The question is at which strain along [001] under uniaxial stress the density of BaLiF3 (cubic perovskite) comes to 5.216 g/cm³, within 0.004 g/cm³. It is settled by WC calculations run in GPAW 26.7.0. The settings open to us are limited to 0, +1, +2 and +3 %.

The first run, at 0 %, gives 5.302 g/cm³. Current result too high, and stretching a crystal usually lowers its density, so the search moves to +1 %. Result: 5.275 g/cm³. By a straight line through the last two points, the target lies at about +3.2 %. The run at +3 %, the closest setting available, gives 5.218 g/cm³. Close enough to 5.216 g/cm³, and the search stops here.